Finding a target maximum zone-centre phonon frequency without LO shift among crystals of space group P6_222

A maximum zone-centre phonon frequency without LO shift of 940.90 cm⁻¹, within 30.00 cm⁻¹, is looked for among 11 crystals of space group P6_222. Candidates are calculated singly with r2SCAN in the unnamed code. For each candidate, the mean atomic mass is known beforehand. These values are listed here.

```
candidate	mean atomic mass (u)
MoC2	40.0
TiO2	26.6
TaSi2	79.0
NbSi2	49.7
SnO2	50.2
CO2	14.7
SiO2	20.0
MoSi2	50.7
GeO2	34.9
MoPb2	170.1
WSi2	80.0
```

For crystals of space group P6_222, earlier results indicate that the maximum zone-centre phonon frequency without LO shift is mostly lower when the mean atomic mass is higher. This trend was applied when selecting candidates.

1. The first candidate is GeO2, for which 1047.08 cm⁻¹ is obtained.
2. Since the value is too high, a higher mean atomic mass is looked for. SnO2 (50.2 u) is chosen and gives 922.87 cm⁻¹.

The target of 940.90 cm⁻¹ is met within the tolerance, so this crystal is the one that was looked for.